At which biaxial strain in the (0001) plane does the lattice thermal conductivity at 300 K of AlCuO2 (R-3m) come to 84.4 W/(m K), within 2.0 W/(m K)? Calculations with PBEsol in VASP 6.6.1 answer this. Results are available for -3, -2, -1 and 0 %, and nowhere in between.

First, at 0 %: 60.4 W/(m K).

With the first run at an extreme setting and a result below the target, there is no room to go further out. The search continues with -1 % and obtains 69.9 W/(m K).

Moving the same way, only further, the next run is at -3 % and gives 87.8 W/(m K).

The runs at -3 % and -1 % enclose the target. At -2 %, between them, the result is 78.9 W/(m K).

Between -3 % and -2 %, two neighbouring settings, the results bracket 84.4 W/(m K), but neither is within the tolerance. -3 % is the nearer of the pair and gives 87.8 W/(m K). Drawing a straight line between the two results suggests that the target would be reached at about -2.6 %.